This search concerns MgZnO2 (P3m1): which biaxial strain in the (0001) plane brings its density to 4.22 g/cm³, within 0.01 g/cm³? Each run is a calculation with PET-MAD-S 1.6 in UPET. Runs may be made at -2, -1, 0, +1 and +2 %. No other settings are possible.

Starting at 0 %, the result is 4.28 g/cm³. As stretching a crystal usually lowers its density, and the present result is too high, the setting +1 % lies on the appropriate side. Its run gives 4.24 g/cm³.

The direction was correct but the distance insufficient, so +2 % is tried next. It yields 4.22 g/cm³. This value meets the tolerance, and no further runs are needed.